Screening crystals of space group I-4 for a wanted lattice thermal conductivity at 300 K

The question is which of 14 crystals of space group I-4 has a lattice thermal conductivity at 300 K of 69.57 W/(m K), within 3.00 W/(m K). The lattice thermal conductivity at 300 K is calculated for one candidate at a time with PBEsol in VASP. Earlier calculations give the Debye temperature for every candidate, listed below.

| candidate | elastic Debye temperature (K) |
|---|---|
| InAsS4 | 195.57 |
| LiGeBSe4 | 235.62 |
| ZnAgPS4 | 262.65 |
| MgAl2GeN4 | 759.76 |
| AlNO4 | 477.04 |
| BPS4 | 415.42 |
| Al2HgTe4 | 182.22 |
| LiAlGeO4 | 462.45 |
| LiSnBO4 | 458.14 |
| In2CdSe4 | 182.10 |
| BNO4 | 924.97 |
| AlPSe4 | 207.16 |
| Al2GaBN4 | 916.50 |
| ZnGa2S4 | 339.26 |

In crystals of space group I-4, the Debye temperature and lattice thermal conductivity at 300 K have tended to move together in earlier results: a higher Debye temperature mostly means a higher lattice thermal conductivity at 300 K. That guides the search. The first candidate, ZnGa2S4, gives 12.83 W/(m K). This is too low. Going to a higher Debye temperature leads to BNO4, at 924.97 K, which gives 71.02 W/(m K). With this result the crystal counts as a match for 69.57 W/(m K), and no further candidates need to be checked.